For YAlO3 (R32), we looked for the strain along [1-100] under uniaxial stress at which the maximum zone-centre phonon frequency without LO shift was 713.14 cm⁻¹, give or take 0.50 cm⁻¹. We ran r2SCAN in the unnamed code at one setting after another. We could only run calculations at -1.2, 0, +1.2 and +2.4 %, so we limited the search to these settings.

The first run, at 0 %, gave 716.16 cm⁻¹. Too high. One run did not tell us the direction, so we made a second one at +1.2 % and got 712.83 cm⁻¹. Since this was close enough to the target of 713.14 cm⁻¹, no further runs were needed. For reference, interpolation between the runs suggested that exactly 713.14 cm⁻¹ lay at about +1.09 %.